The pressure is adjusted until the mean nearest-neighbour distance of SrZrAl2O6 (P4/mmm) lies within 0.0010 Å of 1.9615 Å. Each run uses PBEsol as implemented in VASP. Runs could be carried out at 0, 3, 6 and 9 GPa and at no other setting.

A first calculation is made at 9 GPa. It yields 1.9546 Å. The value obtained so far was too low. It is known that pressure usually brings the atoms closer together. The next run therefore used 6 GPa, on the side this points to. It gave 1.9621 Å. This result lies within the tolerance, so the search ends here.